# Crystals of space group Cm: a search by volume per atom

Our task is to find, among 11 crystals of space group Cm, a crystal whose volume per atom is 22.490 Å³, within 0.090 Å³. We use GFN1-xTB in tblite and calculate one candidate after another.

We already have the mean atomic mass for all candidates, as listed here:

| candidate | mean atomic mass (u) |
|---|---|
| Al7AsP6 | 32.1 |
| Si2Ge3C5 | 33.4 |
| AlGa6As5P2 | 63.0 |
| Al4Ga2AsP5 | 39.8 |
| Si3Ge13 | 64.3 |
| Al3Ga5As8 | 64.3 |
| Al5GaSbAs3P2 | 51.1 |
| Al4Ga2InAs6P | 60.2 |
| Al5Ga3As8 | 59.0 |
| Si6Ge5Sn | 54.2 |
| Al5AsP4 | 33.4 |

Here is a helpful pattern from earlier results: among crystals of space group Cm, the mean atomic mass and the volume per atom mostly rise together. So we let the mean atomic mass guide our choice. First we calculate Si2Ge3C5 and get a volume per atom of 12.140 Å³. The value is below the target. We move to a higher mean atomic mass and pick Si3Ge13, with 64.3 u, which gives 23.892 Å³. If we draw a straight line through the last two results, the target falls at a mean atomic mass of about 60.6 u. The closest remaining candidate is Al4Ga2InAs6P (60.2 u), which gives 22.634 Å³. The linear estimate from the last two results is a mean atomic mass of about 59.7 u. Among those left, Al5Ga3As8 is nearest at 59.0 u, and its result is 22.525 Å³. We have found our crystal, so the search is finished.